I sought the share of Cl replaced by Br at which the longitudinal speed of sound of Li6VCl8 (Fm-3m) reaches 3.880 km/s within 0.040 km/s, using PET-OMat-S calculations in UPET. Calculations can be carried out only at the following settings: 25, 50, 87.5 and 100 %.

I started the search at 25 %, which gave 4.056 km/s. Starting from an extreme setting gave a value that was too high. With every remaining setting on one side, 87.5 % was tried next, and the result was 3.424 km/s.

The last two runs, joined by a straight line, point to about 42 %. At 50 %, the closest available setting, I obtained 3.859 km/s. This lies within the tolerance around the target of 3.880 km/s, so I ended the search after three runs.